**Finding the strain along [010] under uniaxial stress at which Al3InN4 (Cm) reaches a target band gap**

Calculations with vdW-DF-C09 in SIESTA 5.4.2 are used to determine the strain along [010] under uniaxial stress at which the band gap of Al3InN4 (Cm) equals 2.42 eV, within a tolerance of 0.01 eV. The calculations use structures that had previously been relaxed with r2SCAN. Only the settings -1.5, -0.75, 0, +0.75 and +1.5 % can be used in the calculations.

The run at 0 % serves as a starting point and gives 2.39 eV. The result falls short of the target. With only one run, the direction is not yet known, so -1.5 % is tried next, giving 2.32 eV. According to a straight line through the last two points, the target lies at roughly +0.64 %. At +0.75 %, the nearest available setting, the value is 2.42 eV. With this value the target of 2.42 eV is met within the tolerance, and the search is finished.